# Searching over the biaxial strain in the (0001) plane for a target density in GeSb2Te4 (R3m)

The task is to find the biaxial strain in the (0001) plane at which GeSb2Te4 (R3m) has a density of 6.035 g/cm³, allowing a deviation of 0.010 g/cm³. To do so, we perform calculations with rVV10 in the unnamed code. Only the settings -2, -1, 0, +1 and +2 % are available for the calculations.

At 0 %, the calculated value is 5.898 g/cm³. The current value is too low. From physics we expect the following: stretching a crystal usually lowers its density. Following this, we continue with −1 % and obtain 5.963 g/cm³. Assuming a straight line through the two most recent points, we expect the target at about −2.1 %. The run at −2 %, the nearest available setting, gives 6.031 g/cm³. This lies within the tolerance, and we stop the search at this point.